**Screening crystals of space group Imm2 that contain nitrogen by mean nearest-neighbour distance**

Target: a mean nearest-neighbour distance of 2.148 Å, within 0.020 Å. The candidates are 9 crystals of space group Imm2 that contain nitrogen. We run r2SCAN calculations in VASP 6.6.1, one crystal after another.

The table below gives the known mean atomic mass of each candidate.

| candidate | mean atomic mass (u) |
|---|---|
| Al3AsPN | 33.5 |
| Ga3PN2 | 44.7 |
| Si2N2O | 20.0 |
| Ti2NbCN2 | 38.1 |
| In2B3N5 | 33.2 |
| AlGa2N3 | 34.7 |
| LiNO2 | 13.2 |
| Nb2CrCN2 | 46.3 |
| Al2GaP2N | 33.3 |

In earlier results for crystals of space group Imm2 that contain nitrogen, candidates whose mean atomic mass is higher mostly have a mean nearest-neighbour distance that is larger. We rely on this when choosing. The first candidate is AlGa2N3. Its mean nearest-neighbour distance comes out as 1.907 Å. Too low. We move to a higher mean atomic mass and try Ga3PN2 (44.7 u). The result is 2.022 Å. This is too low. So we pick a crystal with a higher mean atomic mass: Nb2CrCN2, at 46.3 u. It gives 2.147 Å. This is the crystal the search was after. It took three runs to find it.